## Target strain normal to the plane of TaMoSe2S2 (P-6m2) and the corresponding biaxial strain in the (0001) plane

For TaMoSe2S2 (P-6m2), the biaxial strain in the (0001) plane that brings the strain normal to the plane to 0.4 % within 0.1 % was sought through calculations with PBE+D3(BJ) in GPAW. Only the values -3, -1.5, +1.5 and +3 % can be sampled in the calculations.

Initially, a value of 1.0 % was obtained at -3 %.

Because a crystal that is stretched in a plane usually gets thinner across it, a value that is too high indicates on which side the next setting should lie. Accordingly, -1.5 % was tried, with a result of 0.4 %.

This result is within the tolerance, so the search was concluded.